# Choosing one of the crystals that contain germanium by its minimum direct gap

Among 16 crystals that contain germanium, I searched for the one whose minimum direct gap is 0.629 eV, with a tolerance of 0.100 eV. I calculated the minimum direct gap for each candidate in turn using PW91 in FLEUR. The crystal structures used here had already been relaxed with PBE. Before calculating anything, I listed the known mean atomic mass of every candidate.

```
candidate          structure  mean atomic mass (u)
GeTe               rock salt                100.11
GeSn3O8                  R-3                 46.40
SiGe                wurtzite                 50.36
Ti2Pt2SiGe               R3m                 97.77
GeSnO3      cubic perovskite                 47.87
HfGe3O8                 C2/m                 43.70
Mg2HfGeO6                 R3                 39.57
GeO2                  rutile                 34.88
Mg2TiGeO6                 R3                 26.51
GeO2                    Pbcn                 34.88
Sr2HfGeO6              Fm-3m                 52.24
GeO2                  P3_121                 34.88
Si3Ge3N8                R-3m                 29.59
La3Ge2N3O4              Immm                 55.67
HfTiGe2O6             P4/mmm                 46.76
Ge2TeSe                 R-3m                 87.96
```

Among crystals that contain germanium, a higher mean atomic mass mostly goes with a smaller minimum direct gap, according to earlier results. This helped me decide which candidate to try.

The first candidate I calculated was HfGe3O8, and its minimum direct gap came out as 1.629 eV.

To bring the result down, I went to La3Ge2N3O4, which has a higher mean atomic mass (55.67 u). Its result was 0.725 eV.

So this is the crystal I was searching for, and I stopped at this point.